Runs with PBE in GPAW are used to find the biaxial strain in the (001) plane at which ZrSiO4 (I4_1/a) reaches a minimum direct gap of 4.204 eV. A deviation of up to 0.010 eV is accepted. Runs are possible only at -1, -0.5, 0, +0.5 and +1 %.

The search begins with a run at 0 %, which gives 4.253 eV. The value is above the target. The direction is not yet known, so a second run follows at -0.5 %. It gives 4.301 eV. Drawing a straight line through the last two results gives about +0.51 %. The nearest setting we can use is +0.5 %. There the value is 4.202 eV. This is within the tolerance of the target, 4.204 eV. The search ends here, after three runs.